Calculations with PBE+D3(BJ) in VASP 6.6.1 determine the biaxial strain in its plane at which GaTe (single layer) has a band gap of 1.519 eV, to within 0.008 eV. The available settings are limited to -0.75, 0, +0.75 and +1.5 %.

First run, at +0.75 %: 1.470 eV. Too low. With one run the direction is unknown, so a second run is made at 0 %: 1.523 eV. The target is 1.519 eV, and this result is within tolerance. The search ends after two runs. Interpolation between runs puts exactly 1.519 eV at about +0.057 %.